# Selection of a crystal with a target volume per atom from crystals of space group C2/m that contain sulfur

Among 12 crystals of space group C2/m that contain sulfur, the one with a volume per atom of 18.681 Å³, within 0.200 Å³, is sought. The volume per atom is calculated with rev-vdW-DF2 in VASP for one candidate at a time.

Known values of the mean atomic mass for the candidates are collected in the table below.

```
candidate    mean atomic mass (u)
Sn2SeS3                        69
BiS2                           91
FePS3                          37
HfTiSe3S                       83
PdSb2S6                        60
HfMoS4                         67
ZrHfS4                         66
Nb2PdS6                        54
Ti3Te2Se2S2                    69
MoSn2S6                        58
Ga2SeS                         63
HfWS4                          82
```

Earlier results for crystals of space group C2/m that contain sulfur show that those with a higher mean atomic mass mostly have a larger volume per atom. This is used to guide the choice of candidates.

A first calculation is made for ZrHfS4, yielding 22.162 Å³. The last result exceeds the target. A candidate with a lower mean atomic mass is therefore calculated: FePS3 (37 u), which yields 18.580 Å³. The search ends here, since this crystal reaches the target of 18.681 Å³ within the tolerance after two runs.